We wish to determine the share of O replaced by N that brings the lattice parameter a of CaSb2O6 (P-31m) to 5.307 Å, to within 0.003 Å. The calculations are made in the unnamed plane-wave code with r2SCAN. Only the settings 0, 2.08, 4.17 and 16.67 % are available for the calculations.

To begin with, we try 0 %, and the result is 5.257 Å. With the first run at an end of the range and its result too low, the remaining candidates lie on one side. 2.08 % is run next and gives 5.263 Å.

A straight line through the last two results reaches the target at about 17.3 %. The nearest available setting is 16.67 %, which gives 5.308 Å. This lies within the tolerance, and we stop the search at this point.